For CsSnI3 (cubic perovskite), we want a band gap of 0.79 eV (within 0.02 eV) and ask which isotropic strain gives it. Calculations with PBE in the unnamed plane-wave code were used to find out. Our choice was restricted to the settings we could actually run, which were 0, +0.6, +1.2, +1.8, +2.4 and +3 %.

We started at 0 % and got 0.45 eV. The value from the first run, at the extreme setting, was too low. With only one direction left to go, we moved on to +0.6 %. This run gave 0.53 eV. A straight line through the last two runs reaches the target at about +2.55 %. The nearest setting we can use is +2.4 %, and it gives 0.73 eV. Following a straight line through the two latest points, the target should be at roughly +2.94 %. At +3 %, the closest setting available, we get 0.79 eV. This is close enough to 0.79 eV, and we are done after four runs.

All of the runs described so far are summarised in the table below, in the order in which they were made.

| strain (%) | band gap (eV) |
|---|---|
| 0 | 0.45 |
| 0.6 | 0.53 |
| 2.4 | 0.73 |
| 3 | 0.79 |